**The density of crystals that contain nitrogen and the search for a set value**

Which of 15 crystals that contain nitrogen has a density of 9.2 g/cm³, within 0.4 g/cm³? We calculate the density with LDA in GPAW, one candidate at a time.

Each candidate has a known mean atomic mass, as follows:

```
candidate          mean atomic mass (u)
ScInN2 (P4/mmm)                   46.95
Ta2MoN3 (P-6m2)                   83.31
TaMoN (P4/nmm)                    96.97
Zr3HfCN3 (Pm-3m)                  63.27
HfNbN2 (P4/mmm)                   74.85
MoN (P6_3/mmc)                    54.98
Hf3N4 (Fd-3m)                     84.50
GaN (NiAs type)                   41.87
YSc2InN4 (P4mm)                   43.71
B4P3N (Imm2)                      18.77
Cu3N (ReO3 type)                  51.16
TiIn3N4 (Pm-3m)                   56.04
HfTi3AlN3 (P-3m1)                 48.89
AlGa5PN5 (P3m1)                   39.72
Al5InN6 (P3m1)                    27.81
```

In crystals that contain nitrogen, mean atomic mass and density mostly rise together: a higher mean atomic mass goes with a higher density. Earlier results show this, and we use it here.

The search begins with Hf3N4, which gives 11.0 g/cm³.

The result is above the target. Next: a crystal with a lower mean atomic mass, namely HfNbN2 (74.85 u). Result: 11.6 g/cm³.

For HfNbN2, the value moved the wrong way. The mean atomic mass alone does not decide the result. We continue. Since the result is too high, we choose a crystal with a lower mean atomic mass. This is MoN, at 54.98 u. Its result is 9.5 g/cm³.

This is the crystal we wanted. It took three runs.